Question: at which share of Al replaced by Ga does the volume per atom of AlN (wurtzite) reach 10.70 Å³, within 0.04 Å³? Calculations with PBEsol in VASP are used to answer it. The available settings are restricted to 0, 25, 50, 75 and 100 %.

A first calculation at 50 % gives 10.92 Å³. The result exceeds the target, and one run gives no direction. The second run, at 75 %, yields 11.14 Å³. The last two runs define a straight line that meets the target at about 25 %. At 25 %, the nearest setting available, the result is 10.69 Å³. This meets the target of 10.70 Å³ within the tolerance, and the search is complete after three runs.